Which of 12 crystals that contain hydrogen has a minimum direct gap of 3.39 eV, within 0.10 eV? The minimum direct gap is calculated with LDA in FLEUR for one candidate at a time. All structures had first been relaxed with r2SCAN.

The table below lists the mean atomic mass, already known, for each candidate.

```
candidate  structure  mean atomic mass (u)
SrSbH            R3m                 70.13
BaPH             R3m                 56.44
MgH2            Pnma                  8.77
NaH        rock salt                 12.00
Lu2H2C         I-4m2                 72.79
MgH2            Pbcn                  8.77
Sc2H2C         I-4m2                 20.79
MgH2          rutile                  8.77
BaSbH            R3m                 86.70
In2H2C         I-4m2                 48.73
Cs2HI         P4/mbm                 98.43
Y2H2C          I-4m2                 38.37
```

The choice is guided by earlier results for crystals that contain hydrogen: in these, a higher mean atomic mass mostly comes with a smaller minimum direct gap.

The search starts with SrSbH, which gives 1.41 eV.

Too low a result calls for a lower mean atomic mass, and Sc2H2C, with 20.79 u, gives 1.46 eV.

Next, because the value is too low, comes MgH2 (Pbcn), whose mean atomic mass of 8.77 u is lower. Its result is 3.45 eV.

The crystal thus meets the target within the tolerance, and the search ended.